Which of 10 crystals that contain aluminium has a Young's modulus of 75.36 GPa, within 10.00 GPa? The Young's modulus is calculated with PBE in Quantum ESPRESSO 7.5, one candidate at a time. The following values of formation energy come from earlier calculations on the candidates.

| candidate | formation energy (eV/atom) |
|---|---|
| Al4Sb3As (P-43m) | -0.23 |
| Sc2AlN3 (Immm) | -1.58 |
| AlIn2AsP2 (P3m1) | -0.32 |
| Al2AsP (Pm) | -0.55 |
| TaNbAl6 (Cmmm) | -0.38 |
| AlInCu2O4 (P-3m1) | -1.48 |
| Al4N3F3 (C2) | -1.89 |
| Al2O3 (R-3c) | -2.97 |
| BeAlNi2 (Heusler) | -0.49 |
| AlGa2In3N6 (P31m) | -0.26 |

Earlier data on crystals that contain aluminium show that the Young's modulus is mostly lower where the formation energy is higher. This holds for crystals that contain aluminium and directs the search.

The first candidate is AlInCu2O4, with a Young's modulus of 128.67 GPa. Since the value is above the target, Al2AsP is chosen for its higher formation energy of -0.55 eV/atom. Its result is 109.01 GPa. The target lies below this value, so AlGa2In3N6, at a higher formation energy of -0.26 eV/atom, is calculated next: 183.63 GPa. With AlGa2In3N6, the result moves the wrong way despite the rule of thumb, so the formation energy does not explain everything. The search proceeds. With the value too high, the next candidate is Al4Sb3As, with a higher formation energy (-0.23 eV/atom). It yields 78.18 GPa. This crystal satisfies the target, and no further candidates are needed.